We calculate the volume per atom of ReMoO6 (P42_12) with PET-OMat-S in UPET at several values of the biaxial strain in the (100) plane until it equals 13.8 Å³ within 0.1 Å³. The search is restricted to the settings -3, -2, -1 and 0 %.

At -2 %: 13.5 Å³. The current value is too low. As stretching a crystal usually gives it more volume, -1 % is the setting to try next. It gives 13.6 Å³. The trend is right but too small, so 0 % follows and gives 13.8 Å³. The target of 13.8 Å³ is met within the tolerance, and the search stops here.